Which of 8 films that contain indium has an electron affinity of 3.8 eV, within 0.1 eV? Candidates are calculated one at a time with LDA in GPAW. Geometries were relaxed with r2SCAN in a preceding step. From earlier calculations, the candidates have the following values of band gap:

| candidate | crystal structure | film | band gap (eV) |
|---|---|---|---|
| InSb(110) | zinc blende | 7.0 Å | 0.257 |
| Ga3In3Sb2As4(010) | Cm | 19.2 Å | 0.222 |
| AlGaInP3(010) | Cm | 7.9 Å | 1.323 |
| GaInP2(11-20) | R3m | 10.0 Å | 0.987 |
| InTlTe2(101) | I4/mcm | 10.9 Å | 0.771 |
| Ga4InP5(010) | Cm | 5.8 Å | 0.454 |
| InCl(100) | Cmcm | 8.6 Å | 1.742 |
| InN(10-10) | wurtzite | 6.1 Å | 0.609 |

Within films that contain indium, candidates with a larger band gap have mostly shown a smaller electron affinity in earlier results, which directs the selection.

1. First, InTlTe2(101) is calculated. Its electron affinity is 4.3 eV.
2. Too high. A candidate with a larger band gap is next, AlGaInP3(010) (1.323 eV), which gives 4.3 eV.
3. Since the value is too high, the next candidate is InCl(100), whose band gap is larger (1.742 eV). Result: 3.8 eV.

The crystal therefore meets the target 3.8 eV, which completes the search.